**Search among crystals that contain tungsten for a target formation energy**

Which of 14 crystals that contain tungsten has a formation energy of 0.4854 eV/atom, within 0.1000 eV/atom? Candidates are run in turn with r2SCAN in the unnamed code. Table of volumes per atom for all candidates, taken from earlier calculations:

```json
[
  {"candidate": "Ta2AlW (P4_2/mmc)", "volume per atom (Å³)": 16.606},
  {"candidate": "K2TiWO6 (Amm2)", "volume per atom (Å³)": 12.517},
  {"candidate": "W2Mo (CdI2 type)", "volume per atom (Å³)": 15.821},
  {"candidate": "ScWO4 (Cmmm)", "volume per atom (Å³)": 11.579},
  {"candidate": "WMoSiGe (Pmm2)", "volume per atom (Å³)": 15.337},
  {"candidate": "TiRuWC (P-6m2)", "volume per atom (Å³)": 12.626},
  {"candidate": "W2MoSn6 (C222)", "volume per atom (Å³)": 19.439},
  {"candidate": "NbWMo2 (P4/mmm)", "volume per atom (Å³)": 16.192},
  {"candidate": "W7Mo (Pm-3)", "volume per atom (Å³)": 16.097},
  {"candidate": "Ti2Pd3WGe3 (Amm2)", "volume per atom (Å³)": 15.383},
  {"candidate": "TaNbW2 (P4/mmm)", "volume per atom (Å³)": 16.795},
  {"candidate": "TaWC (R3m)", "volume per atom (Å³)": 13.117},
  {"candidate": "HfW2MoN4 (Pm)", "volume per atom (Å³)": 10.515},
  {"candidate": "Al5CuRuW (P4/mmm)", "volume per atom (Å³)": 14.068}
]
```

The choice of candidates follows a trend seen earlier for crystals that contain tungsten. Where the volume per atom is larger, the formation energy is mostly higher as well.

The first candidate is NbWMo2. Its formation energy comes out as -0.0999 eV/atom. Since the result is below target, TaNbW2 is chosen for its larger volume per atom of 16.795 Å³. It gives -0.0648 eV/atom. The value falls short of the target. Next is W2MoSn6, which has a larger volume per atom (19.439 Å³). Result: 0.4516 eV/atom. W2MoSn6 gives 0.4516 eV/atom, which is within tolerance. The search is complete after three runs.